Our task is to find, among 13 crystals of three elements, a crystal with a volume per atom of 25.236 Å³, within 0.700 Å³. Each candidate is calculated in turn with PBEsol, using SIESTA.

As a guide, the following table gives the known mean atomic mass of each candidate.

```
candidate  structure  mean atomic mass (u)
WMoSi4          Cmmm                    65
Ni3Sn2Sb2         Cm                    94
InAgAu4        P-6m2                   168
Y3Ga2N5         C2/m                    48
BaNi2As2        C2/m                    81
BiVO4           Cmmm                    54
Ca2CuO3         Immm                    32
TiAlRu2      Heusler                    69
GaSbAs2          R3m                    85
Cs4Ge3S3        Fmm2                    85
MgTlGe        P6_3mc                   100
NaAgO         P4/mmm                    49
ZrTi4N5         Immm                    35
```

Among crystals of three elements, a higher mean atomic mass has mostly gone together with a larger volume per atom in earlier results. We use this trend to decide which candidate to try next.

1. The search opens with NaAgO, whose calculated volume per atom is 15.359 Å³.
2. To raise the result, a candidate with a higher mean atomic mass is selected: Ni3Sn2Sb2 (94 u), giving 17.972 Å³.
3. As the last result is too low, we pick MgTlGe, whose mean atomic mass of 100 u is higher, and find 25.105 Å³.

The result lies close enough to the target of 25.236 Å³, and this crystal is therefore the one sought.